**Finding the share of Pt replaced by Rh at which Pt (fcc) reaches a set Debye temperature**

At which share of Pt replaced by Rh does the Debye temperature of Pt (fcc) reach 287 K, within 20 K? We answer this with PET-OMAD-S calculations in UPET. Only the settings 0, 25, 50, 75 and 100 % are available, so the search is limited to these values.

The search opens with a run at 100 %, which gives 519 K.

The value from the first run, made at the extreme setting, is too high. With only one direction left, we take 75 % next. The result is 449 K.

The linear estimate from the last two runs puts the target near 17 %. We run at 25 %, the closest setting available, and get 286 K.

This is within the tolerance, so the search ends here.